How the thickness of a film with (110) faces controls the band gap of ZnTe (zinc blende)

Using PBEsol in Quantum ESPRESSO, we look for the thickness of a film with (110) faces that brings the band gap of ZnTe (zinc blende) to 1.556 eV, within 0.040 eV. Now, runs can be done at 4.3, 8.6, 12.8 and 17.1 Å, but not at any other setting.

The first run is at 4.3 Å, and it comes out at 2.304 eV. The first run lay at the limit of the available settings, and its value is too high. Of the settings left, 8.6 Å is taken next. The result is 1.843 eV. We're heading in the right direction, just not far enough yet. Going on to 17.1 Å gives 1.559 eV. So 17.1 Å is the setting we were after, with 1.559 eV against a target of 1.556 eV. That took three runs.